**Screening sheets that contain tin for a target electron affinity**

Goal: find which of 11 sheets that contain tin has an electron affinity of 4.0 eV, within 0.1 eV. The electron affinity is calculated for one candidate at a time with LDA in GPAW 26.7.0. The crystal structures had been relaxed with r2SCAN+rVV10 before these calculations.

The candidates, with band gap as known from earlier calculations:

\begin{tabular}{lrr}
\hline
candidate & form & band gap (eV) \\
\hline
GeSnSeS & 2 layers & 0.9 \\
MgSnP2S6 & single layer & 1.8 \\
SnPHO3 & single layer & 4.0 \\
SnO & single layer & 2.5 \\
GeSnBi4Te8 & single layer & 0.7 \\
SnTe & 3 layers & 0.5 \\
Sn2TeSe & single layer & 0.9 \\
PtSnSe4 & 3 layers & 0.4 \\
SnPS3 & 3 layers & 1.5 \\
SnBiSbTe4 & single layer & 0.6 \\
SnSe & 3 layers & 0.8 \\
\hline
\end{tabular}

Guide for the choice: in earlier results for sheets that contain tin, band gap and electron affinity mostly move in opposite directions, a larger band gap with a smaller electron affinity.

A first calculation for GeSnBi4Te8 gives 4.3 eV.

Since the value is too high, GeSnSeS is tried next for its larger band gap of 0.9 eV. It gives 4.2 eV.

That is too high, so the next candidate should have a larger band gap: MgSnP2S6, with 1.8 eV, which gives 4.0 eV.

That matches the target of 4.0 eV within the tolerance. Search done after three runs.